At which shear strain between [001] and [110] does the minimum direct gap of SrSe (rock salt) reach 4.746 eV, within 0.010 eV? Calculations with GLLB-SC in GPAW answer the question. The geometries come from an earlier relaxation with PBEsol. Calculations are available only at 0, +2.25, +4.5 and +6.75 %.

Starting at 0 %, the result is 4.825 eV. The search began at the end of the range of settings, where the result came out too high. This leaves settings on one side only. With +2.25 % the calculation gives 4.749 eV. This meets the target of 4.746 eV within the tolerance, which ends the search.